**Selecting one of the crystals that contain barium by its formation energy**

Among 12 crystals that contain barium, we look for one with a formation energy of −3.0255 eV/atom within 0.1000 eV/atom. The formation energy is calculated for one candidate at a time with PBE in SIESTA 5.4.2. Earlier calculations provide the volume per atom for every candidate. The following table collects these values.

```
candidate            volume per atom (Å³)
Ba2AgIO6 (Fm-3m)                   15.860
Ba3La2Bi3 (P-4m2)                  41.225
BaZrAl2O6 (P4/mmm)                 10.820
Ba2SrTi3O9 (P-3m1)                 12.747
BaSr2Ru3O9 (P4/mmm)                12.749
Ba3HfPb2O9 (P4/mmm)                16.213
BaZrHfSnO6 (Fmm2)                  14.914
Ba2ZrPbO6 (Fm-3m)                  15.851
BaGaAg2 (R-3m)                     27.366
BaSrF4 (Imma)                      18.518
BaSnSO2 (P4/mmm)                   18.762
BaNi2P2 (I4/mmm)                   18.593
```

For crystals that contain barium, earlier results link the volume per atom to the formation energy. Those with a larger volume per atom mostly have a higher formation energy. The search makes use of this trend.

1. Candidate 1 is BaSr2Ru3O9. Its formation energy is −1.9547 eV/atom.
2. The result is above the target. A smaller volume per atom is chosen next: BaZrAl2O6, with 10.820 Å³, which gives −3.0321 eV/atom.

The result agrees with the target of −3.0255 eV/atom within the tolerance. This crystal is the one looked for.